# Finding the share of Pt replaced by Au that sets the mean nearest-neighbour distance of Pt2SnBi (P-6m2)

At which share of Pt replaced by Au does the mean nearest-neighbour distance of Pt2SnBi (P-6m2) reach 2.781 Å, within 0.003 Å? Calculations with PBE in the unnamed code answer this. Only the values 0, 25, 50, 75 and 100 % can be sampled in the calculations.

The first run, at 100 %, gives 2.878 Å. Run one used the outermost setting, and the value came out too high. The remaining settings are all on one side. The search moved to 50 %. This run gave 2.807 Å.

The last two runs, joined by a straight line, point to about 32 %. At 25 %, the nearest available setting, the result is 2.789 Å. The step went the right way. Going further, to 0 %, gives 2.782 Å. The value is within the tolerance. No further runs are needed. The search took four runs.